Searching among crystals of space group P2_1/c for a given maximum zone-centre phonon frequency without LO shift

The task: find which of 15 crystals of space group P2_1/c reaches a maximum zone-centre phonon frequency without LO shift of 280.5 cm⁻¹, within 30.0 cm⁻¹, calculating one candidate at a time with PBEsol in the unnamed code. Each candidate comes with a known mean atomic mass, listed below.

| candidate | mean atomic mass (u) |
|---|---|
| LaScAl2O6 | 33.4 |
| BeAgN | 43.6 |
| HfO2 | 70.2 |
| ScTaPb2O6 | 73.6 |
| Na2Be2O3 | 16.0 |
| LiBiO3 | 52.8 |
| La2ScAlO6 | 44.6 |
| La2ScInO6 | 53.4 |
| BaSnS2 | 80.0 |
| IrSnSe | 130.0 |
| HfTiO4 | 48.4 |
| LiTaO3 | 47.2 |
| TiSiO4 | 23.3 |
| ZrTiPb2O6 | 64.9 |
| GeO2 | 34.9 |

Among crystals of space group P2_1/c, a higher mean atomic mass mostly goes with lower values of maximum zone-centre phonon frequency without LO shift, according to earlier results. The search uses this.

The search starts with HfO2: 755.9 cm⁻¹.

This is more than the target, which points toward a higher mean atomic mass. IrSnSe, with 130.0 u, gives 273.1 cm⁻¹.

Being close enough to 280.5 cm⁻¹, this crystal ends the search.